For MoTeSe (single layer), the question is which biaxial strain in its plane gives a minimum direct gap of 1.16 eV within 0.02 eV. It is answered with PBE calculations, run in GPAW. Only the settings 0, +1.2, +2.4 and +4.8 % are available for runs.

Starting at +2.4 %, the calculation gives 1.07 eV. This lies below the target. To see which way the value moves, a second run is made at 0 %, which gives 1.27 eV. A straight line through the last two runs reaches the target at about +1.3 %. The nearest available setting is +1.2 %, which gives 1.17 eV. The target, 1.16 eV, is reached within the tolerance, so the search ends.